The task is to find which of 10 point defects in crystals that contain selenium has a substitution energy of 0.9 eV, to within 0.1 eV. The substitution energy is calculated for one candidate at a time with HSE06 in VASP 6.6.1.

Previous calculations provide the change in volume per atom for each candidate, as follows.

```
candidate      crystal structure                      defect  change in volume (%)
MgSe                 zinc blende  Ge-doped, cell of 54 atoms                  0.75
AlCdAsSe                     R3m  Hg-doped, cell of 28 atoms                  1.80
PbSe                   rock salt  Cr-doped, cell of 54 atoms                 -1.30
Ga2CuAgTe2Se2                 C2  Sb-doped, cell of 40 atoms                  0.15
ScZrAgSe4                   Imma  Te-doped, cell of 56 atoms                  0.67
CdSe                   rock salt   S-doped, cell of 54 atoms                 -0.43
Ga4SnSb2Se                 I-42m  As-doped, cell of 40 atoms                 -1.19
Mo3Se4                       R-3  Te-doped, cell of 28 atoms                  0.50
InAgSe2                    I-42d  Ga-doped, cell of 40 atoms                 -1.18
ScInSe2                      R3m  As-doped, cell of 52 atoms                 -0.01
```

The selection draws on earlier results for point defects in crystals that contain selenium, in which a larger change in volume per atom has mostly been accompanied by a higher substitution energy.

Starting with Te-doped Mo3Se4, the substitution energy comes out at 0.5 eV.

Next comes Ge-doped MgSe, chosen for its larger change in volume per atom of 0.75 % because the last result was too low, and it yields 3.3 eV.

The last two results, joined by a straight line, point to a change in volume per atom of about 0.54 %. Te-doped ScZrAgSe4, with 0.67 %, is the closest remaining candidate and gives 0.9 eV.

This is the crystal sought, and the search ends after three runs.